## A wanted density and where to find it among crystals that contain titanium

The question is which of 9 crystals that contain titanium has a density of 6.332 g/cm³ within 0.300 g/cm³. To answer it, we calculate the density with PBEsol in CP2K 2026.2, taking the candidates one by one. The table below lists the mean atomic mass of every candidate, which is known in advance.

| candidate | structure | mean atomic mass (u) |
|---|---|---|
| Zr2Ti2CN3 | R3m | 41.53 |
| CaTiO3 | Pnma | 27.19 |
| LaTiSi2 | Pmn2_1 | 60.74 |
| ZrTi3Nb2N6 | P3m1 | 42.06 |
| SrCaTi2O6 | Cmcm | 31.94 |
| TiTaCN | P4/mmm | 63.71 |
| TiO2 | Fd-3m | 26.62 |
| TiTaCo3Ru3 | P4mm | 88.60 |
| TiMoN2 | P-3m1 | 42.96 |

Our choice is guided by earlier results for crystals that contain titanium, in which a higher mean atomic mass mostly went along with a higher density. For the first candidate, ZrTi3Nb2N6, the density comes to 6.830 g/cm³. As the last result is too high, we pick Zr2Ti2CN3, whose mean atomic mass of 41.53 u is lower, and find 6.337 g/cm³. That falls within the tolerance, so the search ends here with this crystal after two runs.